# Adjustment of biaxial strain in the (0001) plane toward a set volume per atom for SiGe3 (P3m1)

The aim was to find the biaxial strain in the (0001) plane at which the volume per atom of SiGe3 (P3m1) reached 22.060 Å³, within 0.100 Å³. Calculations with PW91 in GPAW 26.7.0 were used. Runs were possible only at -4.5, -3, -1.5 and 0 %.

At 0 %, the first run gave 22.890 Å³.

The last value came out too high. As stretching a crystal usually gives it more volume, the appropriate side was clear, and −1.5 % produced 22.315 Å³.

Since the last step had not gone far enough, the search continued to −3 %, which gave 21.754 Å³.

The search ended without a match. Neighbouring settings −3 % and −1.5 % bracketed 22.060 Å³, yet both missed the tolerance. −1.5 % came nearest with 22.315 Å³, and a straight line between the two results crossed the target near −2.2 %.